Using PBE in Quantum ESPRESSO 7.5, I searched for the pressure at which Ti (bcc) has a Fermi velocity of 3.039 ×10⁵ m/s, with a tolerance of 0.008 ×10⁵ m/s. In practice, runs were possible at the following settings and no others: 0, 1.5, 3 and 6 GPa.

I started at 0 GPa, which gives 2.957 ×10⁵ m/s. The first run used the setting at one end of the available range, and the value it gave was too low. This meant that only the settings on one side of it were left to try, so the next run used 3 GPa, which gave 3.040 ×10⁵ m/s. The result is within the tolerance of the target, so the search finished after two runs. If the runs are interpolated, a value of exactly 3.039 ×10⁵ m/s would occur at roughly 2.96 GPa.